**Finding the pressure at which YScAl2O6 (R32) reaches a chosen mean nearest-neighbour distance**

This part asks at which pressure the mean nearest-neighbour distance of YScAl2O6 (R32) comes to 1.916 Å, with a tolerance of 0.001 Å. To answer this, calculations were run with PET-MAD-S 1.6 in UPET. It should be kept in mind that runs are possible only at 0, 1.5, 3, 4.5 and 6 GPa.

The value at 4.5 GPa, the first setting tried, is 1.920 Å. Because pressure usually brings the atoms closer together, and the value at this point is too high, it makes sense to move to 6 GPa. This run gave 1.916 Å. The result is within the tolerance, so the search is complete after two runs.